# Formation energy among crystals of four elements

Which of 11 crystals of four elements has a formation energy of −0.58 eV/atom, within 0.10 eV/atom? The formation energy is calculated for one candidate at a time, with PBEsol in CP2K.

The mean atomic mass of each candidate is already known:

| candidate | structure | mean atomic mass (u) |
|---|---|---|
| Si2GeSnO8 | Immm | 31 |
| ScAl2InN4 | P2/m | 34 |
| In2Ni3PBr | R3m | 74 |
| GeBiSbSe4 | I-4m2 | 103 |
| W3GeSn2O15 | Cm | 52 |
| LaIn2BiO6 | P-3m1 | 67 |
| RbHf2AlO6 | P4/mmm | 57 |
| YScIn2N4 | Imma | 52 |
| CsGaTeSe | Pmm2 | 102 |
| YAgTeO | P3m1 | 85 |
| Ba2ScNbO6 | P4/mmm | 51 |

Earlier results for crystals of four elements show that a higher mean atomic mass mostly goes with a higher formation energy. We use this to choose.

Start with YAgTeO. The result is −1.37 eV/atom.

The value is too low. A higher mean atomic mass should help, so we try GeBiSbSe4 (103 u). It gives −0.18 eV/atom.

The last two results give a straight line. The target lies at a mean atomic mass of about 97 u. Of the candidates left, CsGaTeSe is closest (102 u). It gives −0.56 eV/atom.

The result meets −0.58 eV/atom. This is the crystal we sought, found after three runs.